Objective: a density of 12.086 g/cm³ ± 0.200 g/cm³ among 10 crystals of space group Pmmm that contain platinum. Method: PBEsol in VASP 6.6.1, one candidate per run.

Values of mean atomic mass, available for all candidates, are given in the following table.

```json
[
  {"candidate": "CoAgPtRu", "mean atomic mass (u)": 115.74},
  {"candidate": "NiPtRu2", "mean atomic mass (u)": 113.98},
  {"candidate": "Fe2CoNi4Pt", "mean atomic mass (u)": 75.06},
  {"candidate": "Fe3Pd4Pt", "mean atomic mass (u)": 98.54},
  {"candidate": "Fe2Ni3Pt3", "mean atomic mass (u)": 109.13},
  {"candidate": "MnCoNiPt", "mean atomic mass (u)": 91.91},
  {"candidate": "Fe3Co3Pt2", "mean atomic mass (u)": 91.81},
  {"candidate": "Fe6Co5Pt", "mean atomic mass (u)": 68.73},
  {"candidate": "FeNiPt2", "mean atomic mass (u)": 126.17},
  {"candidate": "Al4NiCu2Pt", "mean atomic mass (u)": 61.10}
]
```

Among crystals of space group Pmmm that contain platinum, a higher mean atomic mass has mostly gone with a higher density in earlier results, and the search uses this to choose the next candidate.

The search begins with Al4NiCu2Pt, for which the result is 7.813 g/cm³.

The value falls short of the target. Next is Fe3Pd4Pt, which has a higher mean atomic mass (98.54 u). Result: 11.974 g/cm³.

The value agrees with 12.086 g/cm³ within tolerance, which identifies this crystal as the one being searched for.